Task: find the strain along [0001] under uniaxial stress at which the density of MgCo6P4 (P-6m2) reached 6.829 g/cm³, within 0.004 g/cm³. Calculations were run with PET-OMAD-S in UPET. Settings available for the runs: -1, 0, +1 and +2 %. Nothing in between could be run.

The series began at 0 %, with a result of 6.882 g/cm³. So far the result was too high. It is known that stretching a crystal usually lowers its density. On that basis +1 % was chosen next. It gave 6.855 g/cm³.

Fitting a straight line to the last two runs gave about +2.0 %. The closest setting on hand, +2 %, was run next and gave 6.829 g/cm³. The result lay within the tolerance, so the search stopped there.